The task is to find, among 10 crystals of space group P1 that contain phosphorus, a crystal whose Young's modulus is 77 GPa within 1 GPa. Calculations with PET-MAD-S 1.6+D3(BJ) in UPET treat one candidate after another.

Known from earlier work, the volume per atom of each candidate is shown below.

| candidate | volume per atom (Å³) |
|---|---|
| Ga2In2Sb2AsP | 27.216 |
| TaNbP2 | 15.582 |
| Al2Ga8Sb6As3P | 25.656 |
| Al2Ga8Sb6AsP3 | 25.055 |
| AlGa6InAs4P4 | 21.843 |
| Ga6In6Sb9AsP2 | 29.204 |
| AlGa3In2As5P | 23.753 |
| AlGa3In2As3P3 | 22.891 |
| AlGa3In2AsP5 | 22.064 |
| AlGa4Sb3AsP | 25.349 |

For crystals of space group P1 that contain phosphorus, previous calculations show a trend: as the volume per atom rises, the Young's modulus mostly falls. A larger volume per atom therefore suggests a lower Young's modulus.

1. The first candidate is AlGa6InAs4P4, with a Young's modulus of 106 GPa.
2. Too high. The next candidate should have a larger volume per atom, so we take AlGa3In2As3P3 (22.891 Å³). Its result is 98 GPa.
3. Based on a straight line through the last two values, the target lies at a volume per atom of approximately 25.642 Å³. The closest candidate not yet calculated is Al2Ga8Sb6As3P, at 25.656 Å³, and its result is 88 GPa.
4. A straight line through the last two results puts the target at a volume per atom of about 28.697 Å³. Of the remaining candidates, Ga6In6Sb9AsP2 comes nearest, with 29.204 Å³, and it gives 69 GPa.
5. The last two results, joined by a straight line, reach the target at a volume per atom of about 27.710 Å³. Next comes Ga2In2Sb2AsP, the closest left at 27.216 Å³, which gives 77 GPa.

The search stops here, since this crystal meets the requirement. It took five runs.